Here is a search problem. Which of these 15 crystals with the rock-salt structure has a volume per atom of 37.88 Å³ to within 1.00 Å³? We answer it with the unnamed code at the HSE06 level, one candidate after another. To guide the choice, we use the mean atomic mass, which is known for all candidates:

```
candidate  mean atomic mass (u)
AlN                        20.5
SrO                        51.8
MgO                        20.2
TiC                        29.9
GeSe                       75.8
NaCl                       29.2
SrTe                      107.6
BeTe                       68.3
CsI                       129.9
RbBr                       82.7
NaH                        12.0
CdSe                       95.7
RbH                        43.2
MgS                        28.2
PbTe                      167.4
```

Earlier results for crystals with the rock-salt structure show that those with a higher mean atomic mass mostly have a larger volume per atom. We use this to guide the choice.

1. First up is AlN, with a result of 8.18 Å³.
2. Being below the target, the result points to a higher mean atomic mass. For SrTe (mean atomic mass 107.6 u), the calculation gave 37.69 Å³.

So this crystal is the one we were looking for.